## Finding the strain along [100] under uniaxial stress at which Ba2In2O5 (Ima2) reaches a target transverse strain

At what strain along [100] under uniaxial stress does Ba2In2O5 (Ima2) reach a transverse strain of 0.4 %, within 0.1 %? Calculations with PET-OMat-S in UPET can answer that, as follows. Runs can be set up at -2, -1, +1 and +2 %, but not at any setting other than these.

The first run, at +1 %, gives −0.4 %. The value so far is too low. Since a crystal that is stretched in one direction usually shrinks across it, the next setting to try is −2 %, which gives 0.8 %. A straight line through the last two runs reaches the target at about −1.0 %. The nearest available setting is −1 %, which gives 0.4 %. That counts as a match for the target, and the search is finished after three runs.